The question considered is which pressure brings the density of CuAgPdSn (R3m) to 10.956 g/cm³, with a tolerance of 0.040 g/cm³. It is answered by PBEsol calculations in VASP. Results exist for the settings 0, 3, 6, 9 and 12 GPa only. Intermediate settings were not computed.

A first calculation at 0 GPa gives 10.333 g/cm³. As pressure raises the density, and the value obtained so far was too low, the search continued with 3 GPa. The result was 10.558 g/cm³. On a straight line through the last two results, the target lies at approximately 8.3 GPa. At 9 GPa, the closest available setting, the value is 10.955 g/cm³. This value lies within the tolerance of the target, and the search stops after three runs.